# Tuning the volume per atom of Sn (diamond) by strain along [111] under uniaxial stress

For Sn (diamond), the volume per atom should reach 34.636 Å³, give or take 0.030 Å³. The setting varied is the strain along [111] under uniaxial stress, and each run uses GFN1-xTB in tblite 0.8.0. Runs are available only at the following settings: -1.5, 0, +1.5 and +3 %.

A first run at 0 % yields 34.430 Å³. At this point the value is too low. We know that stretching a crystal usually gives it more volume. Following that, the next choice is +3 %, and the result is 34.835 Å³. From a straight line through the two latest results, the target should be reached at roughly +1.5 %. At +1.5 %, the nearest setting available, the result is 34.643 Å³. This result is close enough to the target of 34.636 Å³, and the search stops after three runs.